### Films that contain lithium: a search by ionisation energy

I look among 8 films that contain lithium for one with an ionisation energy of 3.63 eV, within 0.10 eV. Each candidate is calculated separately with PBE0@PBE in GPAW. The crystal structures come from an earlier relaxation with r2SCAN. Here is the band gap of each candidate, as known from previous calculations.

```
candidate        crystal structure    film  band gap (eV)
LiH(001)                 rock salt   4.0 Å           3.80
LiSi2N3(110)                Cmc2_1   9.2 Å           5.67
Li2CN2(100)                 I4/mmm   7.3 Å           5.23
Li3ICl2(110)                I4/mmm   8.2 Å           6.58
Li4HN(001)                  I4_1/a  12.3 Å           2.58
Li5AlO4(010)                  Pmmn  12.8 Å           5.39
Ba2Li2CS(11-20)              P-6m2   8.3 Å           1.00
Li2SiO3(110)                Cmc2_1   4.7 Å           6.18
```

In earlier results for films that contain lithium, the band gap and the ionisation energy mostly rise together: a larger band gap usually means a higher ionisation energy. I let this guide the search. I begin the search with Li5AlO4(010) and obtain 6.51 eV. Since the value is too high, I move to Ba2Li2CS(11-20), whose band gap is smaller at 1.00 eV. The result is 2.93 eV. The result is below the target. I therefore choose Li4HN(001), with a larger band gap of 2.58 eV, and get 3.60 eV. This is the crystal I was after, which ends the search.